Here is the question. At which pressure does the minimum direct gap of Mg2Cd4Se3S3 (P3m1) reach 0.92 eV, within 0.01 eV? We answer it with LDA calculations in GPAW 26.7.0. The geometries were fixed in advance. They had been relaxed with r2SCAN. The catch is that runs exist for 0, 2, 4, 6 and 8 GPa and for nothing in between.

The first run is at 2 GPa. It gives 0.87 eV. That is too low. One run does not tell us which way to go, so we try 4 GPa. It gives 0.93 eV. That is close enough to the target. The search took two runs.